Our aim is a crystal with a lattice parameter a of 3.61 Å, within 0.04 Å, among 10 crystals of space group P3m1 that contain phosphorus. We calculate candidates one after the other with PBEsol in Quantum ESPRESSO 7.5.

We already know the mean atomic mass of all candidates, as the following table shows.

| candidate | mean atomic mass (u) |
|---|---|
| AlB3AsP3 | 28.4 |
| InBP2 | 46.9 |
| AlGa2InP4 | 50.6 |
| GaIn2BiP2 | 95.0 |
| B2AsP | 31.9 |
| GaIn2AsP2 | 72.7 |
| AlGa3AsP3 | 50.5 |
| In4Sb3P | 106.9 |
| GaIn2SbP2 | 80.5 |
| Ga3In3Sb2P4 | 76.8 |

Earlier results for crystals of space group P3m1 that contain phosphorus show that those with a higher mean atomic mass mostly have a larger lattice parameter a, and this guides the choice.

Our first calculation, for AlB3AsP3, yields a lattice parameter a of 3.36 Å. The result is too low, so we move to a crystal with a higher mean atomic mass: InBP2, with 46.9 u. It gives 3.60 Å. This crystal is the one the search looks for, so it ends here.